The pressure is sought at which the lattice parameter c of Ba2LaTaO6 (Pmm2) comes to 5.32 Å (tolerance 0.04 Å). Method: PBEsol in VASP. Runs can be made at 0, 2, 4 and 8 GPa only.

The first run, at 0 GPa, gives 5.51 Å. The current value is too high. As pressure usually shortens the lattice parameters, 2 GPa is the setting to try next. It gives 5.34 Å. The result is close enough to 5.32 Å, so the search is complete after two runs.